For Sr2ZrTiO6 (I4/m) I look for the pressure that brings the mean nearest-neighbour distance to 2.093 Å, give or take 0.001 Å, using r2SCAN+rVV10 in the unnamed code. The settings available to me are 0, 2, 4, 6 and 8 GPa, and no others.

At 0 GPa the first run gives 2.101 Å.

The last result is too high, and pressure usually brings the atoms closer together. I therefore chose 2 GPa as the next setting. Result: 2.093 Å.

Close enough to 2.093 Å. I stop the search after two runs.